This search looks for the biaxial strain in the (0001) plane that gives Ba2TaBiO6 (R-3) a density of 7.65 g/cm³, within 0.01 g/cm³. All runs use MACE-MPA-0 in MACE. The available settings are -2, -1, 0, +1 and +2 %. No others can be run.

The first run is at 0 %. It gives 7.74 g/cm³.

The value so far is too high. It is known that stretching a crystal usually lowers its density. So the next setting is +1 %. It gives 7.65 g/cm³. This lies within the tolerance. The search ends.